### Which of the crystals of space group Pnma reaches a given minimum direct gap

The question here is which of 8 crystals of space group Pnma reaches a minimum direct gap of 4.25 eV, within 0.20 eV. Candidates are calculated one after the other with SCAN, using VASP. The calculations use structures that had first been relaxed with PBE. For every candidate, the mean atomic mass is already known. It is given in the following table.

\begin{tabular}{lr}
\hline
candidate & mean atomic mass (u) \\
\hline
SrCO3 & 29.5 \\
BaCO3 & 39.5 \\
Ti2O3 & 28.7 \\
MgCO3 & 16.9 \\
Bi2Se3 & 131.0 \\
CaCO3 & 20.0 \\
SrI2 & 113.8 \\
YScO3 & 36.4 \\
\hline
\end{tabular}

Within crystals of space group Pnma, previous results show an opposite trend between the two properties: as the mean atomic mass increases, the minimum direct gap mostly decreases. The next candidate is chosen with this in mind.

The first candidate is Bi2Se3, and its minimum direct gap comes out as 1.07 eV. To bring the result up, the search picks a crystal with a lower mean atomic mass: BaCO3 (39.5 u). It gives 4.80 eV. Too high, so the next choice is SrI2, whose mean atomic mass is higher (113.8 u). The result is 4.28 eV. This is the crystal that was looked for, found after three runs.